Target: a volume per atom of 12.13 Å³ for CaSO4 (Cmcm), to within 0.03 Å³, by varying the biaxial strain in the (001) plane. Calculations were done with PBEsol in SIESTA. The settings open to us are limited to -2.4, -1.6, -0.8 and 0 %.

The first run, at −1.6 %, gives 12.30 Å³. Because stretching a crystal usually gives it more volume, a result that is too high calls for a move towards −2.4 %. That run gives 12.13 Å³. That falls within the tolerance, which ends the search after two runs.